Which of these 10 crystals that contain boron has a minimum direct gap of 2.4 eV, within 0.2 eV? We calculate the minimum direct gap one candidate at a time, using r2SCAN in VASP. For every candidate, the mean atomic mass is known in advance. It is given below.

```
candidate	structure	mean atomic mass (u)
AlB4N5	R3m	14.0
In2BN3	P6_3mc	47.1
Al2GaB3N6	P31m	20.0
ScBN2	P3m1	20.9
SrAl2B2S7	R32	32.3
B5P3N2	R3m	17.5
MgB2C2	P-3m1	14.0
B4Sb2AsP	P3m1	49.1
Sr2HgB2O6	R-3m	44.9
Ga2BAs2P	Imm2	55.2
```

Earlier results on crystals that contain boron are used here. In that group, the minimum direct gap is mostly smaller where the mean atomic mass is higher. The first run is on MgB2C2. It gives 3.5 eV. Too high. Next is a crystal with a higher mean atomic mass: ScBN2, at 20.9 u. It gives 2.5 eV. This crystal fits the target 2.4 eV. The search ends here, after two runs.